The task here is to pick out, from 11 copper-doped crystals that contain selenium, one with a maximum gap near the Fermi level of 0.63 eV to within 0.04 eV. The maximum gap near the Fermi level is calculated one crystal after another, using PBEsol in VASP 6.6.1. We already have the distance to the site's neighbours for all candidates from earlier calculations:

| candidate | crystal structure | defect | mean distance to neighbours (Å) |
|---|---|---|---|
| MgCd3Se2S2 | Cmm2 | Cu-doped, cell of 32 atoms | 2.342 |
| Cd4SeS3 | P3m1 | Cu-doped, cell of 32 atoms | 2.320 |
| ZnSe | zinc blende | Cu-doped, cell of 32 atoms | 2.380 |
| ZnCdTeSe | R3m | Cu-doped, cell of 28 atoms | 2.445 |
| Mg2Zn4Se3S3 | P3m1 | Cu-doped, cell of 36 atoms | 2.334 |
| Zn3SeS2 | R3 | Cu-doped, cell of 24 atoms | 2.290 |
| MgSc2Se4 | I4_1/amd | Cu-doped, cell of 28 atoms | 2.415 |
| ZnCdSeS | P3m1 | Cu-doped, cell of 36 atoms | 2.357 |
| ZnCd2Te2Se | Imm2 | Cu-doped, cell of 30 atoms | 2.504 |
| Mg3Se2S | Imm2 | Cu-doped, cell of 30 atoms | 2.383 |
| MgZn5Se3S3 | P3m1 | Cu-doped, cell of 36 atoms | 2.349 |

For copper-doped crystals that contain selenium, previous results show the maximum gap near the Fermi level is mostly smaller where the distance to the site's neighbours is larger. We use this to pick the next candidate.

Candidate 1 is Cu-doped Zn3SeS2, with a maximum gap near the Fermi level of 1.61 eV.

The result is above the target, so the next candidate should have a larger distance to the site's neighbours. Cu-doped MgSc2Se4 has 2.415 Å and comes out at 0.69 eV.

A straight line through the last two results puts the target at a distance to the site's neighbours of about 2.423 Å. Among the remaining candidates, Cu-doped ZnCdTeSe comes nearest, at 2.445 Å. It gives 0.62 eV.

That matches the target of 0.63 eV, and the search is done after three runs.